Runs with SevenNet-l3i5 in SevenNet are used to find the share of Ga replaced by Al at which Ga3InO6 (R3) reaches a density of 5.022 g/cm³. A deviation of up to 0.070 g/cm³ is accepted. The runs are limited to 0, 33.3, 66.7 and 100 %.

We start at 0 %. The result is 6.450 g/cm³. The first run sat at the edge of the available settings. Its value came out too high. All remaining candidates lie on one side, and 66.7 % is next. It yields 5.549 g/cm³.

The value moved toward the target but did not reach it. A run further on, at 100 %, gives 4.977 g/cm³. This is close enough to the target of 5.022 g/cm³. The search is complete. An interpolation between the runs puts exactly 5.022 g/cm³ at roughly 97.4 %.